Calculations with PBE, carried out in CP2K 2026.2, are used to find the pressure at which GeO2 (P6_222) has a mean nearest-neighbour distance of 1.733 Å, to within 0.001 Å. At settings other than 0, 3, 6 and 9 GPa, no runs could be done.

The first run, at 0 GPa, gives 1.759 Å. It is known that pressure usually brings the atoms closer together. With the current value too high, the search therefore moves to 3 GPa, where the result is 1.748 Å.

A straight line fitted through the two latest points meets the target near 7.1 GPa. The closest setting available, 6 GPa, yields 1.739 Å. By a linear estimate based on the last two runs, the target lies at about 8.0 GPa. The next run is therefore at 9 GPa, with the result 1.733 Å. This lies within the tolerance, and the search ends after four runs.